Finding the biaxial strain in the (0001) plane that gives Si3Ge (R3m) a set mean nearest-neighbour distance

The task was to find the biaxial strain in the (0001) plane that brought the mean nearest-neighbour distance of Si3Ge (R3m) to 2.379 Å, within 0.002 Å. Calculations were done with r2SCAN+rVV10 in VASP 6.6.1. Only the settings -3, -1.5, 0, +1.5 and +3 % were accessible to the calculations.

At 0 %, the first result was 2.361 Å. The value was too low. Since stretching a crystal usually moves its atoms apart, the next run used +3 %, which gave 2.380 Å. It was within the tolerance, so the search stopped there.